The question was which of 15 crystals that contain zirconium came to a formation energy of −2.65 eV/atom, within 0.10 eV/atom. Candidates were calculated one after the other with PBEsol in Quantum ESPRESSO.

The mean nearest-neighbour distance of each candidate was already known from earlier calculations:

\begin{tabular}{lrr}
\hline
candidate & structure & mean nearest-neighbour distance (Å) \\
\hline
Zr2HfSiO8 & Pmm2 & 1.978 \\
ZrVMn & Imma & 2.622 \\
ZrHfTaN3 & P3m1 & 2.217 \\
CaZrO3 & P4mm & 2.084 \\
ZrAl2PbO6 & R32 & 1.971 \\
ZrHf2TaN4 & P3m1 & 2.220 \\
ZrHf2NbO8 & P-4m2 & 2.052 \\
ZrHf2PC & R3m & 2.385 \\
KCaZrNbO6 & F-43m & 2.160 \\
Zr2Hf4CN5 & Cm & 2.248 \\
Zr2TiGeO8 & C2/m & 1.951 \\
Zr6NbN7 & R-3m & 2.257 \\
Mg2ZrHfO6 & P4/mmm & 2.194 \\
Zr3HfN4 & Pm-3m & 2.269 \\
ZrIrSb & half-Heusler & 2.724 \\
\hline
\end{tabular}

Earlier results for crystals that contain zirconium showed that those with a larger mean nearest-neighbour distance mostly had a higher formation energy. This guided the choice of candidates. First candidate: KCaZrNbO6. Its formation energy came out as −2.93 eV/atom. The last result was below the target. Next was ZrHf2TaN4, chosen for its larger mean nearest-neighbour distance of 2.220 Å, and it gave −1.75 eV/atom. From a straight line through the last two points, the target lay at a mean nearest-neighbour distance of about 2.174 Å. Mg2ZrHfO6, at 2.194 Å, was the closest match left, and it gave −2.63 eV/atom. That matched the target of −2.65 eV/atom within the tolerance, and the search among crystals stopped here.